The aim is to find which of 9 crystals that contain silver has a Young's modulus of 28.1 GPa, to within 1.0 GPa. The Young's modulus is calculated for one candidate at a time with PET-MAD-S 1.6+D3(BJ) in UPET. The formation energy of each candidate is known from earlier calculations and is listed below.

| candidate | structure | formation energy (eV/atom) |
|---|---|---|
| Al2CuAgSe4 | I-4 | −0.72 |
| AlCd2AgSe4 | I-42m | −0.73 |
| AgInTe2 | I-42d | −0.34 |
| AlCd2AgTe4 | I-42m | −0.48 |
| NaAgSe | P4/nmm | −0.67 |
| LiAgH2 | Pmn2_1 | −0.09 |
| La6Ag2SiGeS14 | P3 | −1.91 |
| NbAg3S4 | P-43m | −0.56 |
| MgAg2GeTe4 | Ama2 | −0.31 |

Previous results show a tendency, within crystals that contain silver, for a higher formation energy to go with a lower Young's modulus. This informs the order in which candidates are examined. AlCd2AgSe4 is taken first, and its Young's modulus is 43.8 GPa. This is too high, so a crystal with a higher formation energy comes next: AgInTe2, whose formation energy is −0.34 eV/atom. It gives 28.4 GPa. That matches the target of 28.1 GPa to within tolerance, so this crystal is the one sought, found after two runs.